For AlN (wurtzite), we search for the share of Al replaced by In that yields a band gap of 0.70 eV within 0.20 eV, running r2SCAN calculations in the unnamed plane-wave code. Only the settings 0, 16.7, 66.7 and 83.3 % enter the calculations, so the answer must come from among them.

At 16.7 %, the first calculation yields 3.61 eV.

This is too high, and a single run does not show which way to go, so a second run follows at 0 %. It gives 4.88 eV.

The two most recent runs define a straight line that meets the target at about 55 %. The run at 66.7 %, the nearest available setting, gives 1.36 eV.

A linear estimate places the target at about 79 %. Taking the nearest available setting, 83.3 %, we obtain 0.61 eV.

This meets the target of 0.70 eV within the tolerance, so no further runs are needed.